The pressure is sought at which the Drude plasma energy of ZrH2 (I4/mmm) reaches 3.95 eV, within 0.02 eV. This is answered by calculations with PBEsol in Quantum ESPRESSO. Only the settings 0, 4, 8 and 12 GPa are available for runs.

First, 4 GPa is tried. It gives 3.84 eV. Too low a value is obtained. One run does not show the direction. A second run is therefore made at 8 GPa, with 3.96 eV. This is within the tolerance, and the search ends. The exact target, 3.95 eV, is expected at about 7.67 GPa by interpolation between the runs.